## Target effective hole mass: a search across crystals that contain boron

To find which of 12 crystals that contain boron has an effective hole mass of 1.33 mₑ within 0.09 mₑ, I calculated the candidates one by one with r2SCAN in VASP.

For reference, the candidates and their band gap, known from earlier calculations, are:

| candidate | structure | band gap (eV) |
|---|---|---|
| GaB2P3 | Imm2 | 0.74 |
| AlGaB2N4 | Amm2 | 3.67 |
| VBO4 | I-4 | 3.27 |
| Na3BN2 | P2_1/c | 2.26 |
| B5SbAs2P2 | R3m | 0.58 |
| KBe2BBr2O3 | R32 | 5.47 |
| LiSiBSe4 | I-4 | 2.99 |
| Al2GaBAs4 | Cm | 0.54 |
| In3BN4 | Pm | 0.46 |
| SrGaBO4 | Pnma | 4.29 |
| AlB3As2N2 | Cm | 0.37 |
| Y3Sc2BN6 | P3m1 | 0.54 |

Among crystals that contain boron, a larger band gap has mostly gone with a larger effective hole mass in earlier results, and I chose candidates accordingly. Starting with B5SbAs2P2, I obtain 0.30 mₑ. The value is below the target. Moving to a larger band gap, I calculated LiSiBSe4, whose band gap is 2.99 eV, and found 0.51 mₑ. Because this is too low, I picked SrGaBO4 next, with a larger band gap (4.29 eV). The calculation yields 1.96 mₑ. A straight line through the last two results puts the target at a band gap of about 3.73 eV. Of the remaining candidates, AlGaB2N4 comes nearest (3.67 eV), and it gives 0.62 mₑ. I stopped the search at this point. The results and the search rule put the wanted band gap between 3.67 eV and 4.29 eV, but no untried candidate lies in this interval. Of the crystals I computed, SrGaBO4 came closest, at 1.96 mₑ.